We want to know at which strain along [010] under uniaxial stress the volume per atom of Al3As2P (Cmc2_1) comes to 21.87 Å³, allowing 0.03 Å³ either way. rSCAN calculations in GPAW 26.7.0 will tell us. The available runs cover -1.5, 0, +1.5 and +3 %, and no other settings.

Our first run is at 0 %. The result is 22.05 Å³.
At this point the result is too high, and stretching a crystal usually gives it more volume. The search therefore continues with -1.5 %, which yields 21.88 Å³.
That is close enough to the target of 21.87 Å³, and we stop after two runs.